This page tracks a search: what biaxial strain in the (0001) plane brings the in-plane stress of TiSi2C3 (P3m1) to 6.756 GPa, to within 0.700 GPa? The calculations use PBEsol in GPAW. Only -1.5, -0.75, +0.75 and +1.5 % are available as settings for the runs.

At -1.5 %, the first calculation yields -7.393 GPa. The current value is too low. Physics tells us that more stretching needs more tensile stress. On that basis we pick +0.75 % next and get 3.367 GPa. From the last two runs, a linear estimate gives about +1.46 %. The nearest setting we can use is +1.5 %, and it gives 6.529 GPa. That is within the tolerance, so no further runs are needed.